## Target band gap of WMoS4 (single layer): scan in strain along a shortest lattice vector under uniaxial stress

This section finds the strain along a shortest lattice vector under uniaxial stress giving WMoS4 (single layer) a band gap of 1.743 eV, within 0.004 eV, using PBE calculations in GPAW. The data set contains runs at -1.5, -0.75, 0, +0.75 and +1.5 % and at no other settings.

The first run, at +0.75 %, gives 1.650 eV.

Too low. To find the direction, the next run is made at +1.5 %, giving 1.585 eV.

The last two runs, joined by a straight line, give an estimate of −0.32 %. At 0 %, the nearest setting available, the result is 1.702 eV.

Fitting a straight line to the last two results puts the target near −0.53 %. The run at −0.75 %, the closest available setting, gives 1.732 eV.

Right direction, insufficient step. Next run at −1.5 %: 1.751 eV.

Result: no setting within the tolerance. Neighbouring settings −1.5 % and −0.75 % give values on either side of 1.743 eV. The nearer one is −1.5 %, at 1.751 eV. Interpolating linearly, 1.743 eV would be reached at about −1.18 %.

For reference, the complete list of runs follows, ordered by time of execution.

```json
[
  {"strain (%)": 0.75, "band gap (eV)": 1.650},
  {"strain (%)": 1.5, "band gap (eV)": 1.585},
  {"strain (%)": 0, "band gap (eV)": 1.702},
  {"strain (%)": -0.75, "band gap (eV)": 1.732},
  {"strain (%)": -1.5, "band gap (eV)": 1.751}
]
```